The aim is to find the biaxial strain in the (0001) plane at which the volume per atom of Ag6TeSe5 (P3m1) reaches 25.8 Å³, within 0.1 Å³. This is determined from MACE-MPA-0 calculations in MACE 0.3.16. The available settings are limited to -4.5, -3, -1.5 and 0 %.

The search begins at 0 %, which gives 27.0 Å³. The value so far is too high. Since stretching a crystal usually gives it more volume, the next setting is -3 %, which gives 26.2 Å³. The last two runs define a straight line that meets the target at about -4.5 %. Running at the nearest available setting, -4.5 %, gives 25.8 Å³. This is within the tolerance, and the search ends here.